### Finding a target minimum direct gap among crystals of four elements

The task is to find, among 13 crystals of four elements, a crystal whose minimum direct gap is 2.479 eV within 0.100 eV. I run B1WC in VASP for one candidate after another. All calculations start from structures relaxed with another method, r2SCAN. I list the known mean atomic mass for each candidate here.

```
candidate          mean atomic mass (u)
Al2InSbP2 (Cm)                     58.7
AlGa2Ag3S6 (P31c)                  56.9
Mg2ZnCdO4 (P3m1)                   36.3
In4GeP2Te (I-42m)                  90.2
Na2BeSnS4 (I-4)                    37.7
Al2InBiP2 (Cm)                     73.3
BeAg2SnS4 (I-4)                    59.0
AlGa4In3P8 (Pm)                    56.1
Al2InAsP2 (Cm)                     50.9
LiCSN (R3m)                        16.3
AuCSN (R3m)                        63.8
Al2InAsP2 (I-4m2)                  50.9
CdCu2GeTe4 (I-4)                  102.8
```

For crystals of four elements, a higher mean atomic mass has mostly gone with a smaller minimum direct gap in earlier results, and this guides my choice.

Starting with CdCu2GeTe4, I find 0.541 eV. This is too low, so I take a crystal with a lower mean atomic mass next: Al2InBiP2, whose mean atomic mass is 73.3 u. It gives 1.223 eV. The last two results, joined by a straight line, point to a mean atomic mass of about 19.0 u. I pick LiCSN, the nearest remaining candidate with 16.3 u, which gives 6.078 eV. From a linear estimate through the last two results, I expect the target near a mean atomic mass of 58.6 u. The closest remaining candidate is Al2InSbP2, at 58.7 u. It yields 1.836 eV. Since the value is too low, I move to Al2InAsP2 (Cm), whose mean atomic mass is lower at 50.9 u. The result is 2.455 eV. With this result I have found the crystal I was looking for.